Among 13 crystals that contain gallium, one with a formation energy of -1.8695 eV/atom, within 0.0800 eV/atom, is sought. Calculations use SevenNet-0 in SevenNet 0.13.0, for one candidate at a time.

The following table lists the volume per atom of the candidates. All values come from earlier calculations.

```
candidate     structure  volume per atom (Å³)
MgZnGaAgS4          I-4                  21.9
V6GaGe             Pm-3                  13.6
GaIn4Bi3As2       I-4m2                  34.1
ScGaHgO4            R3m                  13.0
Y3Sc2GaN6          P4mm                  13.1
AlGaCdS4            I-4                  23.5
MnGaNiRh           Pmmm                  13.4
GaSb2As3           P3m1                  30.5
YGaIn2O6             R3                  12.8
AlGaAsP              Cm                  22.2
AlGa3As2P2           Cm                  22.2
GaIn2As3          I-4m2                  27.6
Ga2In2SbAsP2       Pmm2                  26.4
```

Earlier results for crystals that contain gallium show that those with a larger volume per atom mostly have a higher formation energy. This guides the choice of candidate.

For V6GaGe, the first candidate, the formation energy is -0.2666 eV/atom. Too high. The next candidate should have a smaller volume per atom. YGaIn2O6, at 12.8 Å³, gives -2.1246 eV/atom. This lies below the target. We therefore try MnGaNiRh, whose volume per atom is larger, at 13.4 Å³. Its result is -0.3615 eV/atom. This lies above the target. We therefore try ScGaHgO4, whose volume per atom is smaller, at 13.0 Å³. Its result is -1.9678 eV/atom. Since the result is too low, Y3Sc2GaN6 comes next. Its volume per atom of 13.1 Å³ is larger. The calculation gives -1.4689 eV/atom. No crystal was found. The window for the volume per atom was 13.0 Å³ to 13.1 Å³. This window follows from the data and from the rule behind the search. None of the untried candidates falls inside it. The closest result was -1.9678 eV/atom, for ScGaHgO4.